This entry searches 12 crystals that contain aluminium for one with a formation energy of −0.711 eV/atom, within 0.040 eV/atom. Candidates are calculated one by one with PBE in GPAW. Known volume per atom, taken from earlier calculations, per candidate:

```
candidate            volume per atom (Å³)
Al3GaAsP3 (Amm2)                   21.651
AlN (rock salt)                     8.476
AlGaBAs3 (P3m1)                    20.481
Ti3Ta3Al2C4 (P-3m1)                13.107
Li3Al (I4/mmm)                     17.026
Al4Sb2AsP (P3m1)                   25.962
Al3CoNiRu (P4mm)                   12.532
TaNbAl6 (C2/m)                     15.994
Al2CuIr (P4/mmm)                   13.576
Al3Co2Ir (P4/mmm)                  12.416
Al3InP4 (P-43m)                    22.125
Al3InO6 (R3)                        9.779
```

Trend for crystals that contain aluminium: larger volume per atom, mostly higher formation energy. Used to guide the search.

1. Run 1 is Al3CoNiRu. Its formation energy comes out as −0.630 eV/atom.
2. Too high. Next is a crystal with a smaller volume per atom, Al3Co2Ir at 12.416 Å³. Result: −0.689 eV/atom.

That matches −0.711 eV/atom. Search done after two runs.